The question addressed here is the pressure needed for the volume per atom of CdGeBr2O2 (Pmm2) to reach 17.861 Å³ within 0.090 Å³. It is answered by PBE+D3(BJ) calculations run in Quantum ESPRESSO. Calculations are available only at 0, 1.5, 3 and 6 GPa.

A first calculation at 6 GPa yields 17.098 Å³.

So far the value is too low. It is known that pressure lowers the volume per atom. The next run accordingly used 1.5 GPa and obtained 18.300 Å³.

A straight line through the previous two results crosses the target at about 3.1 GPa. Taking the nearest available setting, 3 GPa, yields 17.816 Å³.

This lies within the tolerance, and the search ends after three runs.